# Which of the crystals that contain indium has the wanted minimum direct gap

The task is to find, among 13 crystals that contain indium, one with a minimum direct gap of 1.37 eV ± 0.07 eV. Candidates are calculated one by one with r2SCAN in VASP 6.6.1. The table below gives the formation energy of each candidate, taken from earlier calculations.

```
candidate           formation energy (eV/atom)
InSe (I4/mcm)                           -0.564
Sc3Al2InN6 (Amm2)                       -1.479
ZnInSbTe (R3m)                          -0.364
In2BP3 (Imm2)                           -0.174
ScGa2InS6 (P-3m1)                       -0.993
MgAlInO4 (Imma)                         -2.669
Ga2InN3 (R3)                            -0.441
AlGa2In3Sb6 (Cm)                        -0.216
Al2GaIn2N5 (I-4m2)                      -0.790
In3BAs2P2 (Pmm2)                        -0.138
InBAsP (Pmn2_1)                         -0.087
Al5In3P8 (P3m1)                         -0.570
Sc2GaInN4 (Pm)                          -1.123
```

In crystals that contain indium, formation energy and minimum direct gap mostly move in opposite directions, according to earlier results. So a higher formation energy points to a smaller minimum direct gap. This guides the choice. The search starts with InBAsP. The result is 0.50 eV. Since this falls short of the target, the search moves to a lower formation energy. Al2GaIn2N5 has -0.790 eV/atom and gives 1.37 eV. This crystal is the one sought. No further candidates need checking.